# Search among crystals of space group P4/mmm that contain copper for a wanted elastic constant C12

One candidate at a time, the elastic constant C12 is calculated with PET-OMat-S in UPET 0.3.1 until one of 10 crystals of space group P4/mmm that contain copper gives 38 GPa within 4 GPa. Volume per atom of each candidate, from earlier calculations:

| candidate | volume per atom (Å³) |
|---|---|
| TiCuRu2 | 13.7 |
| TiNbAl2Cu4 | 13.9 |
| Al4Ni5Cu | 11.8 |
| CaCuO2 | 12.0 |
| Ni4CuAgSn2 | 14.0 |
| In4CuPd | 22.2 |
| Ga2CuPt | 14.8 |
| CdCuO2 | 11.9 |
| Al3CuRu2 | 13.5 |
| La2CdCu | 27.4 |

Among crystals of space group P4/mmm that contain copper, those with a larger volume per atom have mostly had a lower elastic constant C12 in earlier results. The choice follows this trend.

Run 1: In4CuPd. Result 47 GPa.

The result is too high. The next candidate is La2CdCu, with a larger volume per atom of 27.4 Å³. It gives 37 GPa.

That matches the target within tolerance. The search ends with this crystal.